A target electron affinity sought within films that contain lead

This entry records the search for a crystal, among 10 films that contain lead, with an electron affinity of 2.58 eV, within 0.05 eV. The electron affinity is calculated with HSE06@PBE in GPAW 26.7.0, one candidate at a time. The calculations start from structures that had already been relaxed at the PBEsol level.

Previous calculations give the following values of the band gap for the candidates.

| candidate | crystal structure | film | band gap (eV) |
|---|---|---|---|
| PbSe(001) | rock salt | 9.2 Å | 1.080 |
| ZnPbS2(010) | Cm | 3.7 Å | 3.511 |
| CsPbBr3(010) | Pnma | 4.5 Å | 4.698 |
| PbTe(110) | rock salt | 4.6 Å | 1.501 |
| CdPbS2(11-20) | R-3m | 6.0 Å | 1.145 |
| SnPb2TeSe2(010) | Imm2 | 12.4 Å | 0.958 |
| Sn2PbTe2Se(11-20) | P3m1 | 8.8 Å | 0.977 |
| Ba3Pb2S5(110) | – | 11 Å, Pb at the surface | 1.289 |
| Pb2TeS(11-20) | P3m1 | 6.5 Å | 0.933 |
| Cd2PbS3(100) | Imm2 | 6.3 Å | 2.288 |

Among films that contain lead, earlier results indicate that a larger band gap mostly goes with a smaller electron affinity. The choice of candidates follows this trend.

For the first candidate, PbSe(001), the calculation yields 3.57 eV. That is too high, so the next candidate has a larger band gap: ZnPbS2(010), at 3.511 eV. It gives 2.70 eV. With the value too high, CsPbBr3(010) is chosen next for its larger band gap of 4.698 eV. The calculation returns 2.26 eV. After three runs, the search is closed without a result. The rule used to select candidates, taken together with the values already computed, places the required band gap between 3.511 eV and 4.698 eV. No untried candidate lies in this range. Of the crystals examined, ZnPbS2(010) came nearest, with 2.70 eV.